Setting the transverse strain of GaN (zinc blende) through the choice of strain along [110] under uniaxial stress

At which strain along [110] under uniaxial stress does the transverse strain of GaN (zinc blende) come to -0.40 %, within 0.04 %? This is determined with PBEsol in VASP. Runs exist for -1.6, -0.8, +0.8 and +1.6 % and for no other setting.

We start at -1.6 %, which gives 0.40 %. The value so far is too high. Since a crystal that is stretched in one direction usually shrinks across it, the next setting is -0.8 %, which gives 0.20 %. A straight line through the last two runs reaches the target at about +1.60 %. The nearest available setting, +1.6 %, gives -0.41 %. This meets the target within tolerance, which ends the search.